### Finding the share of Pd replaced by Au that gives Cu2AgPd3Sn2 (Pm) a target lattice parameter c

The aim of this search is to find the share of Pd replaced by Au at which the lattice parameter c of Cu2AgPd3Sn2 (Pm) reaches 5.8276 Å, within 0.0100 Å. Each run is a WC calculation in SIESTA. No run can be made at settings other than 0, 33.3, 66.7 and 100 %.

A first run is made at 33.3 %. It gives 5.6547 Å. The value so far is too low, but one run gives no direction. A second run at 100 % gives 5.8311 Å. This result is within the tolerance, so the search ends here. If the results are interpolated, the setting for exactly 5.8276 Å comes out at about 98.7 %.